Which of 8 films that contain germanium has an electron affinity of 6.60 eV, within 0.10 eV? I calculated the electron affinity with PBE+D3(BJ) in GPAW 26.7.0, one candidate at a time. All structures were first relaxed with PBE, and the calculations start from those.

I started from earlier calculations, which provide the band gap of every candidate, as listed below.

\begin{tabular}{lrrr}
\hline
candidate & crystal structure & film & band gap (eV) \\
\hline
GeC(10-10) & wurtzite & 11.3 Å, H-capped & 2.59 \\
SiGeO4(110) & C222\_1 & 5.1 Å & 4.22 \\
SiGeN2O(010) & Cc & 8.6 Å & 2.31 \\
GeO2(001) & rutile & 8.7 Å & 0.43 \\
Ge3Sn(11-20) & R3m & 6.4 Å, H-capped & 1.00 \\
Ge2N2O(010) & Cmc2\_1 & 5.8 Å & 1.61 \\
GeSnO4(010) & P2\_12\_12 & 7.7 Å & 1.15 \\
Ge3SeO5(001) & – & 11 Å, Se at the surface & 1.25 \\
\hline
\end{tabular}

Earlier results offer a useful hint for films that contain germanium. Those with a larger band gap mostly have a smaller electron affinity, so I chose with that in mind.

1. The first candidate is SiGeO4(110), and its electron affinity comes out as 4.19 eV.
2. Falling short of the target, I turned to a crystal with a smaller band gap, SiGeN2O(010) at 2.31 eV. It gives 4.07 eV.
3. Against the rule of thumb, the result for SiGeN2O(010) drifted away from the target. The band gap alone does not decide, and I went on. Since the value is too low, I chose GeO2(001), with a band gap of 0.43 eV, which is smaller. The result is 6.58 eV.

That meets the target of 6.60 eV, so this crystal is the one.